This section searches for the biaxial strain in the (001) plane that brings the volume per atom of Ti2AlGa (P4/mmm) to 16.010 Å³, within 0.020 Å³. All runs use MACE-MPA-0 in MACE. We can only run the calculations at 0, +0.75, +1.5 and +2.25 %.

The first run, at 0 %, gives 15.907 Å³. So far the result is too low. We know that stretching a crystal usually gives it more volume. This points to +0.75 %, which yields 16.009 Å³. The result falls within the tolerance, so no further run is needed.